The search looks among 11 crystals that contain germanium for one with a band gap of 1.2 eV ± 0.1 eV. Candidates are calculated one by one with LDA in GPAW. Before the property calculations, each structure was relaxed with PBE. The following table gives the known mean atomic mass of every candidate.

| candidate | structure | mean atomic mass (u) |
|---|---|---|
| K4Na4Si3GeAs8 | C2 | 50.2 |
| Si3Ge3N8 | Cc | 29.6 |
| Si2GeC | Ama2 | 35.2 |
| GeSnSb4Se8 | Cm | 93.6 |
| Si4GeSnO12 | C2 | 27.5 |
| Si7Ge2Sn2C | Cm | 49.3 |
| HfSiGe | Fdd2 | 93.1 |
| SiGeO4 | P-42_1m | 27.5 |
| ZrSiGeS6 | P2 | 42.7 |
| Hf3TiSi2Ge2 | Fmmm | 98.1 |
| Ga2GeTe4 | I-4m2 | 103.2 |

Among crystals that contain germanium, a higher mean atomic mass has mostly gone with a smaller band gap in earlier results, and the search uses this as a guide. The search begins with Si7Ge2Sn2C, which gives 0.0 eV. To bring the value up, Si4GeSnO12 is chosen for its lower mean atomic mass of 27.5 u. It yields 3.5 eV. A linear estimate from the last two results points to a mean atomic mass near 41.8 u. The closest remaining candidate is ZrSiGeS6, at 42.7 u, with 1.3 eV. This value matches the target of 1.2 eV within the tolerance, so the search ends with this crystal.